Tuning the minimum direct gap of Si4SnC5 (R3m) by strain along [11-20] under uniaxial stress

For Si4SnC5 (R3m), the minimum direct gap depends on the strain along [11-20] under uniaxial stress. Using PBEsol in VASP, we search for the strain along [11-20] under uniaxial stress that gives 2.473 eV, within 0.009 eV. Consider only -1.5, 0, +1.5 and +3 %, since runs at any other setting are not possible here.

A first calculation at 0 % gives 2.634 eV. Too high. To learn which way to move, a second run follows at +1.5 %, giving 2.643 eV. The value moved away from the target, so we turn to -1.5 % on the other side. The result is 2.477 eV. The tolerance is satisfied, and the search is complete.

All runs are tabulated below in the order performed.

<table>
<tr><th>strain (%)</th><th>minimum direct gap (eV)</th></tr>
<tr><td>0</td><td>2.634</td></tr>
<tr><td>1.5</td><td>2.643</td></tr>
<tr><td>-1.5</td><td>2.477</td></tr>
</table>